It is asked which of 10 crystals that contain carbon has a minimum direct gap of 0.95 eV, within 0.10 eV. The minimum direct gap is calculated with PBEsol in FLEUR for one candidate at a time. The crystal structures had been relaxed beforehand with r2SCAN.

The table below lists the known mean atomic mass of each candidate.

```
candidate	structure	mean atomic mass (u)
HfC	P6_3mc	95.3
SiC	zinc blende	20.0
ScGa3C3	P6_3/mmc	41.5
SnC	P3m1	65.4
Si2SnC3	P6_3mc	35.2
Al4CN2O	I-42m	20.5
Si2PbC3	P6_3mc	49.9
GeC	P6_3mc	42.3
TiC	zinc blende	29.9
Si3CO8	C2/m	18.7
```

For crystals that contain carbon, a higher mean atomic mass has mostly been found to go with a smaller minimum direct gap in earlier results, and the choice of the next candidate is guided accordingly.

For the first candidate, SiC, the calculation gives 4.46 eV. Since the value exceeds the target, a candidate with a higher mean atomic mass is chosen, namely HfC (95.3 u). The calculation yields 0.79 eV. The value is too low. The next candidate is therefore SnC, whose mean atomic mass is lower, at 65.4 u, and for which 0.79 eV is obtained. A crystal with a lower mean atomic mass is needed because the last value is too low. The choice falls on Si2PbC3 (mean atomic mass 49.9 u), which gives 1.10 eV. The search closes without a crystal being identified. From the values computed so far and from the guiding rule, a mean atomic mass between 49.9 u and 65.4 u is indicated for the sought crystal. No candidate that remains untried lies within this range. The nearest value, 1.10 eV, was found for Si2PbC3.